Locating the pressure that yields the required mean nearest-neighbour distance in HfTaNb2N4 (P2/m)

Runs with PET-OMat-S in UPET are used to determine the pressure at which HfTaNb2N4 (P2/m) has a mean nearest-neighbour distance of 2.193 Å, within 0.002 Å. The settings open to calculation are limited to 0, 2.5, 5 and 10 GPa.

Starting at 0 GPa, the result is 2.210 Å. At this stage the result is too high. It is known that pressure usually brings the atoms closer together, so the search moved to 2.5 GPa, which gave 2.205 Å. A linear estimate from the last two runs puts the target at roughly 8.5 GPa. The closest setting available is 10 GPa, and it gives 2.189 Å. The results at 2.5 GPa and 10 GPa bracket the target. A run at 5 GPa, which lies between them, gives 2.199 Å. No setting meets the tolerance. The target of 2.193 Å lies between the results for the neighbouring settings 5 GPa and 10 GPa, but neither is close enough. The nearer is 10 GPa, with 2.189 Å, and a straight line between the two results reaches the target at about 8.0 GPa.

The runs discussed, in the order in which they were done:

```
pressure (GPa)  mean nearest-neighbour distance (Å)
0                                             2.210
2.5                                           2.205
10                                            2.189
5                                             2.199
```